We screen 10 crystals of space group P1 for a band gap of 0.8 eV, with a tolerance of 0.1 eV. Each calculation uses PBE in Quantum ESPRESSO and treats a single candidate. We used structures relaxed previously with PBEsol.

The mean atomic mass is already known for every candidate, as listed below.

```
candidate     mean atomic mass (u)
Ge2Sb2Te5                   114.09
YScAl2N4                     30.48
AlGaIn2S6                    51.87
TeSe5                        87.08
In10SbAs6P3                  90.62
ZrCdAu6Se4S2                126.10
MgZn3Hg2Se6                  91.29
ReWMo2As4P4                  82.13
Hf2Sn2SeS7                   74.82
HfSiGe2N4O2                  43.99
```

In earlier results for crystals of space group P1, a higher mean atomic mass usually accompanies a smaller band gap. Candidates are chosen with this in mind. In10SbAs6P3 is calculated first. The result is 0.0 eV. Since the value is below the target, we try Hf2Sn2SeS7, with a lower mean atomic mass of 74.82 u. This gives 0.3 eV. By a linear estimate, the target corresponds to a mean atomic mass of about 48.49 u. AlGaIn2S6, at 51.87 u, is the nearest remaining choice. It yields 1.5 eV. The search ends without a match. The results so far and the search rule place the wanted crystal at a mean atomic mass between 51.87 u and 74.82 u. No untried candidate has a mean atomic mass in that range. The closest result was that of Hf2Sn2SeS7, at 0.3 eV.